**Finding the strain along [0001] under uniaxial stress that gives AlCuO2 (R-3m) a chosen volume per atom**

The question is which strain along [0001] under uniaxial stress brings the volume per atom of AlCuO2 (R-3m) to 9.96 Å³, within 0.01 Å³. Calculations with PBEsol in VASP answer it. Runs are possible only at -2, -1, 0, +1 and +2 %.

At 0 %, the first result is 9.93 Å³. So far the result is too low. Since stretching a crystal usually gives it more volume, the next setting is +2 %. It gave 10.03 Å³.

A straight line through the last two results points to roughly +0.6 %. The next run uses +1 %, the nearest setting. It yields 9.98 Å³. Settings 0 % and +1 % are neighbours. Their results enclose 9.96 Å³. Neither is within the tolerance. The nearest result belongs to +1 %: 9.98 Å³. A linear estimate gives about +0.6 %.